This search concerned the biaxial strain in the (001) plane needed for Ta2NbN3 (Cm) to reach an in-plane stress of 14.131 GPa, within 2.000 GPa. The in-plane stress was calculated with PBEsol, using VASP. Runs could be performed only at -2, -1, +1 and +2 %.

Starting at −1 %, the first result was −7.868 GPa.

The value so far was too low. Since more stretching needs more tensile stress, the next run used +2 %, which gave 13.704 GPa. The search was therefore finished, having reached 14.131 GPa within the tolerance.